The task is to find a thickness of a film with (11-20) faces for ZnSiN2 (P3m1). At that thickness of a film with (11-20) faces, the electron affinity should be 3.752 eV, within 0.020 eV. Calculations with HSE06@PBE in GPAW answer this. A separate method was used for the structures. They were relaxed with PBE first. The settings at which a calculation may be performed are restricted to 4.6, 7.7, 10.7 and 13.8 Å.

The search begins at 4.6 Å. There the value is 4.078 eV.

An end setting was tried first, and the value was too high. The remaining settings all lie on one side of it. Next comes 10.7 Å, which gives 3.699 eV.

Between 4.6 Å and 10.7 Å the value crosses the target. A run at 7.7 Å is made inside that range. It yields 3.745 eV.

This is within the tolerance. The search ends here.